## Finding a crystal with a set mean nearest-neighbour distance among crystals of three elements

Among 15 crystals of three elements, we look for one with a mean nearest-neighbour distance of 2.81 Å within 0.04 Å. PBE calculations in SIESTA handle one candidate after the other. Each candidate comes with a known mean atomic mass, listed below.

```json
[
  {"candidate": "Sc4Se3O3", "structure": "R32", "mean atomic mass (u)": 46.5},
  {"candidate": "Ni3PtMo4", "structure": "P4/mmm", "mean atomic mass (u)": 94.4},
  {"candidate": "TaVS5", "structure": "I4mm", "mean atomic mass (u)": 56.0},
  {"candidate": "ScBiO3", "structure": "Cm", "mean atomic mass (u)": 60.4},
  {"candidate": "ScGaO3", "structure": "R32", "mean atomic mass (u)": 32.5},
  {"candidate": "HgRuP2", "structure": "R3m", "mean atomic mass (u)": 90.9},
  {"candidate": "NbW2Mo2", "structure": "Fmmm", "mean atomic mass (u)": 130.5},
  {"candidate": "CsPb2Cl5", "structure": "I4/mcm", "mean atomic mass (u)": 90.6},
  {"candidate": "Ta4Si3Ge", "structure": "Cmmm", "mean atomic mass (u)": 110.1},
  {"candidate": "NaInTe2", "structure": "I4/mcm", "mean atomic mass (u)": 98.3},
  {"candidate": "LiAl2Pd", "structure": "Heusler", "mean atomic mass (u)": 41.8},
  {"candidate": "TaNbW2", "structure": "P2/m", "mean atomic mass (u)": 160.4},
  {"candidate": "NbAlO4", "structure": "C2/m", "mean atomic mass (u)": 30.6},
  {"candidate": "Al3Cu3Ru2", "structure": "P-6m2", "mean atomic mass (u)": 59.2},
  {"candidate": "BaLaCd10", "structure": "Pmmm", "mean atomic mass (u)": 116.7}
]
```

Among crystals of three elements, a higher mean atomic mass mostly goes with a larger mean nearest-neighbour distance, according to earlier results. The search uses this to pick candidates. The first candidate is NbAlO4, with a mean nearest-neighbour distance of 1.88 Å. To raise the value, the next candidate is NbW2Mo2, with a higher mean atomic mass of 130.5 u. It gives 2.74 Å. Too low, so we choose TaNbW2, whose mean atomic mass is higher at 160.4 u. Its result is 2.80 Å. This crystal reaches the target of 2.81 Å within the tolerance, and the search stops.